# Which of the crystals that contain titanium has the wanted maximum atomic spin moment?

Task: among 15 crystals that contain titanium, find one with a maximum atomic spin moment of 0.80 μB, within 0.05 μB. Each candidate is calculated separately with LDA in SIESTA 5.4.2. From earlier calculations, the mean nearest-neighbour distance is already known for each candidate:

```
candidate,mean nearest-neighbour distance (Å)
TiVN2 (P-3m1),2.067
TiAlO3 (R3c),1.884
Ti3VO8 (C222),1.898
TiSnSeS3 (P3m1),2.549
TiCo2O4 (spinel),1.886
Hf2TiVO8 (Imm2),1.933
ZrHfTiMoO8 (P2),1.970
Hf2Ti2N3 (R3m),2.138
TiTaO4 (Cmmm),1.974
CsTiSeO (Pmm2),2.272
Hf2TiNbO8 (Cmm2),1.995
TiTlSeO (Pmm2),2.246
Ti2NbVSe8 (Pmmm),2.470
KTiSeO (Pmm2),2.212
HfTi2VO8 (P2),1.905
```

For crystals that contain titanium, the mean nearest-neighbour distance and the maximum atomic spin moment mostly move in opposite directions in earlier results, with a larger mean nearest-neighbour distance going with a smaller maximum atomic spin moment. The choice below follows this.

1. As a first candidate, TiTaO4 gives 0.00 μB.
2. Too low. A smaller mean nearest-neighbour distance is needed, so TiAlO3 (1.884 Å) is next, giving 0.87 μB.
3. Next, a linear estimate from the last two results gives a mean nearest-neighbour distance of about 1.891 Å, so TiCo2O4 (1.886 Å) is calculated. It gives 2.49 μB.
4. Against the rule of thumb, TiCo2O4 takes the result further from the target. Clearly mean nearest-neighbour distance is not the only factor, and the search continues. Since the result is too high, we pick a crystal with a larger mean nearest-neighbour distance, namely Hf2TiVO8 (1.933 Å), and get 0.85 μB.

The search among the candidates therefore ends with this crystal, whose result lies within the tolerance.